# Step by step: matching a target density among crystals of space group R-3

Here we search among 14 crystals of space group R-3 for a density of 4.431 g/cm³. A result within 0.100 g/cm³ counts as a match. We calculate the candidates one after another with PBEsol in VASP. To guide the search, we can use the mean atomic mass, which is known for all candidates. Here it is:

```
candidate    mean atomic mass (u)
La2CrNiO6                   48.45
LaTaSn2O6                   65.33
SrSnO3                      50.87
LaNbSn2O6                   56.52
La2TeO6                     55.71
La4Al3GaO12                 44.91
Na2TaOsO6                   51.32
PdPt3As8                   107.59
SrSc2FeO6                   32.94
Li2TaVO6                    34.18
Li2TaNbS6                   48.01
Li3AlH6                      5.38
Zr7Pb2O16                   52.36
Mo6SbS8                     63.60
```

Among crystals of space group R-3, a higher mean atomic mass mostly goes together with a higher density, as earlier results show. This gives us a useful hint for choosing the next candidate. Our first choice is LaTaSn2O6, and the calculation gives 7.234 g/cm³. The result is above the target. Moving to a lower mean atomic mass leads to Li2TaVO6, whose mean atomic mass is 34.18 u. The calculation gives 5.765 g/cm³. A straight line through the last two results puts the target at a mean atomic mass of about 5.89 u. Of the candidates left, Li3AlH6 comes nearest, with 5.38 u, and it gives 1.049 g/cm³. If we draw a straight line through the last two results, it reaches the target at a mean atomic mass of roughly 26.03 u. The closest remaining candidate is SrSc2FeO6 (32.94 u), which gives 4.437 g/cm³. This lies close enough to 4.431 g/cm³, so the search ends with this crystal after four runs.